The pressure that brings LaLuO3 (P3m1) to a chosen minimum direct gap

The goal is to find the pressure at which the minimum direct gap of LaLuO3 (P3m1) comes to 6.50 eV, give or take 0.01 eV. The tool for this is HSE06@PBE, run in GPAW 26.7.0. The atomic positions and cells come from an earlier relaxation with PBEsol. The calculations could be run only at 0, 3, 6 and 12 GPa.

At 3 GPa, the first calculation yields 6.43 eV. That is too low. A single run does not show which way to go, so a second run follows at 0 GPa. It gives 6.30 eV.

Following a straight line through the last two points leads to about 4.6 GPa. The nearest setting on offer is 6 GPa, and it yields 6.45 eV. The last step went the right way, but not far enough. The next run goes further, to 12 GPa, and gives 6.50 eV. It lies within the tolerance of the target. No further run is needed.